Determination of the biaxial strain in the (001) plane at which In2Au (antifluorite) reaches a target volume per atom

This search determines the biaxial strain in the (001) plane that brings the volume per atom of In2Au (antifluorite) to 23.261 Å³, within 0.030 Å³. Calculations use r2SCAN and are performed in the unnamed plane-wave code. Runs are available only at the following settings: -3, -2, -1 and 0 %.

The initial calculation at 0 % yields 23.587 Å³. Because stretching a crystal usually gives it more volume, and the value obtained so far is too high, the search moves to -2 %. This run gives 23.255 Å³. This value lies within the tolerance around the target of 23.261 Å³, so the search stops here. An interpolated estimate for reaching exactly 23.261 Å³ is -1.96 %.